Among 8 films that contain silicon, one with an ionisation energy of 8.1 eV is sought. The tolerance is 0.2 eV. Calculations use HSE06 in VASP and cover one candidate per run. The calculations used structures relaxed earlier with r2SCAN. For each candidate, the band gap was calculated earlier. The table below collects these values.

\begin{tabular}{lrrr}
\hline
candidate & crystal structure & film & band gap (eV) \\
\hline
Si5Sn(010) & Imm2 & 5.9 Å, H-capped & 1.8 \\
CrSi2(0001) & P6\_422 & 10.5 Å & 0.5 \\
Ba2Si(111) & antifluorite & 9.3 Å & 0.5 \\
Si2GeN4(010) & P2\_1/m & 7.4 Å & 2.3 \\
Si2Ge3Sn(100) & Pmn2\_1 & 6.1 Å, H-capped & 2.1 \\
SnSiO4(110) & C222\_1 & 15.4 Å & 4.4 \\
CuSi2N3(110) & Cmc2\_1 & 9.5 Å & 3.5 \\
TiSiC2(11-20) & P3m1 & 4.9 Å & 1.2 \\
\hline
\end{tabular}

For films that contain silicon, earlier results link the band gap to the ionisation energy. A larger band gap mostly means a higher ionisation energy. Candidates are chosen accordingly.

First, Ba2Si(111) is tried. Its ionisation energy is 2.2 eV.

The result falls short. The search moves to a larger band gap. The candidate is SnSiO4(110), at 4.4 eV. The result is 9.6 eV.

The last two results define a straight line. It reaches the target near a band gap of 3.6 eV. CuSi2N3(110) is the nearest candidate left, at 3.5 eV. It gives 5.5 eV.

After three runs, the search is closed without a result. By the guiding rule and the values obtained, the wanted crystal should have a band gap between 3.5 eV and 4.4 eV. No remaining candidate has a band gap in that range. The nearest value came from SnSiO4(110), at 9.6 eV.